Which of 11 crystals of space group I-42d has a bulk modulus of 119.47 GPa, within 4.00 GPa? To find out, I calculated the bulk modulus with PET-OMat-S in UPET for one candidate after another.

Each candidate's mean nearest-neighbour distance is known from earlier calculations and is given in the following table.

```
candidate  mean nearest-neighbour distance (Å)
AgPN2                                   1.8450
CdSnSb2                                 2.8639
Zn2TeSe                                 2.5440
CdPbP2                                  2.6124
SnSe2                                   2.5773
Sc2GeTe                                 2.7000
LiInTe2                                 2.7970
CdSnAs2                                 2.6720
CdSnP2                                  2.5608
GaAgTe2                                 2.7123
MgZnO2                                  1.9944
```

The choice of candidates follows earlier results for crystals of space group I-42d: there, those whose mean nearest-neighbour distance is larger mostly have a bulk modulus that is lower.

For the first candidate, SnSe2, I obtained 8.33 GPa. Since the result was too low, the next candidate needed a smaller mean nearest-neighbour distance. I chose AgPN2, with 1.8450 Å, and got 173.72 GPa. A straight line through the last two results puts the target at a mean nearest-neighbour distance of about 2.0852 Å. Of the candidates left, MgZnO2 comes nearest with 1.9944 Å, and it gave 120.38 GPa. With this result within the tolerance, the search is over after three runs, and this is the crystal I was after.